**Search among films that contain calcium for a given work function**

I searched 10 films that contain calcium for a work function of 2.70 eV within 0.06 eV. The work function of each candidate was computed individually with PBE in VASP 6.6.1.

Earlier calculations provide the following values of the mean nearest-neighbour distance for the candidates.

| candidate | crystal structure | film | mean nearest-neighbour distance (Å) |
|---|---|---|---|
| Ca2La(0001) | – | 9 Å, Ca at the surface | 3.7698 |
| SrCaMg2(11-20) | – | 7 Å, Sr at the surface | 3.3262 |
| CaNi2Si2(100) | I4/mmm | 6.0 Å | 2.4046 |
| CaYSi4(11-20) | – | 8 Å, Y at the surface | 2.6077 |
| CaPd2Ge2(100) | I4/mmm | 8.7 Å | 2.6097 |
| CaMg(11-20) | – | 7 Å, Ca at the surface | 3.3131 |
| SrCa(110) | P4/mmm | 11.5 Å | 3.9803 |
| Ca6MgAu(100) | C2/m | 17.7 Å | 3.0516 |
| CaLaMg2(11-20) | – | 7 Å, La at the surface | 3.3524 |
| Ca2MgPdPt(100) | Imm2 | 6.5 Å | 2.7575 |

Among films that contain calcium, a larger mean nearest-neighbour distance has mostly gone with a smaller work function in earlier results. This guided the choice of candidates.

I began with CaNi2Si2(100), which gave 3.87 eV. The value was too high. SrCaMg2(11-20) has a larger mean nearest-neighbour distance (3.3262 Å) and gave 2.34 eV. A straight line through the last two results put the target at a mean nearest-neighbour distance of about 3.1094 Å. Of the remaining candidates, Ca6MgAu(100) came nearest (3.0516 Å) and gave 2.73 eV. That places the crystal within the tolerance, and the search among the candidates ended there.